Looking through crystals of space group Pa-3 for a given lattice parameter a

Among 9 crystals of space group Pa-3, I searched for one with a lattice parameter a of 6.711 Å, within 0.030 Å. The calculations used rev-vdW-DF2 in VASP, one candidate per run.

The candidates and their known mean atomic mass:

```
candidate,mean atomic mass (u)
MgSe2,60.7
MoTe2,117.0
PdSe2,88.1
CrS2,38.7
HfTe2,144.6
WS2,82.7
RuSe2,86.3
MoSe2,84.6
TaS2,81.7
```

For crystals of space group Pa-3, earlier results link the two properties. Those with a higher mean atomic mass mostly have a larger lattice parameter a. I picked candidates on that basis.

The search began with PdSe2. That gives 6.226 Å. The value is too low. Next came MoTe2, with a higher mean atomic mass of 117.0 u. That gives 6.725 Å. That settles it, after two runs in total.